The question is at which biaxial strain in the (100) plane the density of PtSi (Pnma) reaches 12.000 g/cm³, within 0.010 g/cm³. I answer it with PET-OMat-S calculations in UPET. My runs are limited to 0, +1, +2 and +3 %.

My first setting was 0 %, which gives 12.102 g/cm³.

It is known that stretching a crystal usually lowers its density. The value I have is too high, so I stepped to +1 % on the appropriate side and obtained 12.001 g/cm³. That is close enough. The answer is +1 %, with 12.001 g/cm³, found in two runs.